At which share of As replaced by Sb does the volume per atom of Al5GaAs5P (Pm) reach 27.302 Å³, within 0.300 Å³? Calculations with PET-OMat-S in UPET answer this. The available runs use 0, 40, 60, 80 and 100 %, and nothing lies in between.

Starting at 0 %, we find 23.102 Å³. The search starts at the end of the available range, but the value there is too low. As a result, every remaining candidate lies on one side, and 60 % comes next. It yields 26.237 Å³.

A linear estimate gives about 80 %. Since 80 % is the nearest available setting, we run it and get 27.259 Å³. This lies within the tolerance, so the search stops after three runs.